# Target minimum direct gap of Sc2AlN3 (P-3m1) reached through the strain along [11-20] under uniaxial stress

The aim is a minimum direct gap of 1.649 eV for Sc2AlN3 (P-3m1), within 0.005 eV. The strain along [11-20] under uniaxial stress required is searched for with r2SCAN in the unnamed plane-wave code. No settings other than -1, 0, +1 and +2 % were considered in the runs.

A first run at 0 % gives 1.734 eV.

Too high a value is obtained, so a second run is made at -1 % to establish the direction. The result is 1.652 eV. The target of 1.649 eV is met within the tolerance, and the search is stopped.